## A wanted volume per atom sought among crystals of space group P4/nmm

Calculations with PBEsol in Quantum ESPRESSO 7.5 are made for one candidate at a time, to find which of 16 crystals of space group P4/nmm has a volume per atom of 19.331 Å³ within 0.300 Å³. For every candidate, the mean atomic mass is already available, as listed below.

| candidate | mean atomic mass (u) |
|---|---|
| LaCoAsO | 72.19 |
| KCuTe | 76.75 |
| HfGeSe | 110.03 |
| HfGeTe | 126.24 |
| ZrVN | 52.06 |
| LaCuSeO | 74.36 |
| HfGeS | 94.39 |
| NbCrN | 52.97 |
| TaSiBi | 139.34 |
| PdIrGe | 123.76 |
| LiBeP | 15.64 |
| LaMnSi | 73.98 |
| SrCaO2 | 39.92 |
| BaCuSF | 62.98 |
| CaMnSi | 41.03 |
| SrZn2As2 | 73.64 |

Earlier results for crystals of space group P4/nmm show that a higher mean atomic mass mostly goes with a larger volume per atom. This is used to guide the choice.

The search starts with LaCuSeO, giving 17.399 Å³. The value lies below the target. The next candidate, HfGeS, has a higher mean atomic mass (94.39 u) and yields 16.881 Å³. The value obtained for HfGeS does not follow the expected tendency and moves away from the target. The mean atomic mass alone is thus not decisive, and the search proceeds. As the value is too low, PdIrGe is calculated next, its mean atomic mass being higher at 123.76 u. The result is 15.365 Å³. For PdIrGe, the value departs from the target against expectation. Evidently more than the mean atomic mass matters, and further candidates are calculated. As the value is too low, TaSiBi is calculated next, its mean atomic mass being higher at 139.34 u. The result is 19.184 Å³. The target is met by this crystal, so no further candidates are examined.